The aim is to find the strain along [100] under uniaxial stress that gives Hf3Ti2NbN6 (Amm2) a density of 10.10 g/cm³, to within 0.02 g/cm³. Runs with PBEsol in SIESTA settle the question. Runs are available only at the following settings: 0, +1.5, +3 and +4.5 %.

Starting at 0 %, the calculation gives 10.40 g/cm³. At this point the value is too high. We know that stretching a crystal usually lowers its density. Following that, the next choice is +3 %, and the result is 10.20 g/cm³.

A linear estimate based on the last two runs suggests +4.5 %. Since +4.5 % is the nearest setting available, that is where the next run goes. It gives 10.09 g/cm³. That falls within the tolerance, which completes the search in three runs.